## Progress on adjusting pressure to bring the density of KLaHf2O6 (Amm2) to a target value

The question for KLaHf2O6 (Amm2) is at which pressure its density reaches 7.52 g/cm³, within 0.02 g/cm³. We answer it with SevenNet-l3i5 calculations in SevenNet. The calculations can be done at 0, 2, 4 and 8 GPa and at no other settings.

Our first calculation was done at 0 GPa. It gives 7.41 g/cm³.

Our current value was too low. Physics helps here: pressure raises the density. That fixes the side of the next setting, 2 GPa, and the run there gave 7.51 g/cm³. This lies close enough to the target value of 7.52 g/cm³, so no further runs are needed.